**How the mean nearest-neighbour distance of Al2SbP (R3m) depends on pressure: status of the search**

I am looking for the pressure at which the mean nearest-neighbour distance of Al2SbP (R3m) comes to 2.4682 Å (within 0.0010 Å), using PBE in VASP 6.6.1. Runs are possible only at 0, 0.5, 1 and 2 GPa, so the answer has to come from these settings.

My first calculation was at 1 GPa. The result is 2.4562 Å.

The value so far was too low. Since pressure usually brings the atoms closer together, I moved to 0.5 GPa, on the side this points to, and obtained 2.4620 Å.

The linear estimate from the last two runs is about -0.03 GPa. At 0 GPa, the nearest setting I can use, the result is 2.4681 Å.

Since this is within the tolerance, no further runs were needed.

I have collected every run mentioned above in the following table, in the order in which I made them.

```json
[
  {"pressure (GPa)": 1, "mean nearest-neighbour distance (Å)": 2.4562},
  {"pressure (GPa)": 0.5, "mean nearest-neighbour distance (Å)": 2.4620},
  {"pressure (GPa)": 0, "mean nearest-neighbour distance (Å)": 2.4681}
]
```